The target is a density of 5.621 g/cm³ for Sc4GaInN6 (C2/m), with an accepted deviation of 0.020 g/cm³. The required biaxial strain in the (001) plane is found from a series of PET-OMat-S+D3(BJ) calculations in UPET. No setting other than -4.5, -3, -1.5 and 0 % can be used in a run.

The initial setting is 0 %, for which the calculation gives 5.534 g/cm³. The next setting is -3 %, since the value so far is too low and stretching a crystal usually lowers its density. The run with -3 % returns 5.735 g/cm³. From a linear estimate based on the last two results, the target is expected near -1.3 %. The closest setting that can be used is -1.5 %, where 5.632 g/cm³ is obtained. The search therefore ends, the target of 5.621 g/cm³ having been reached within the tolerance after three runs.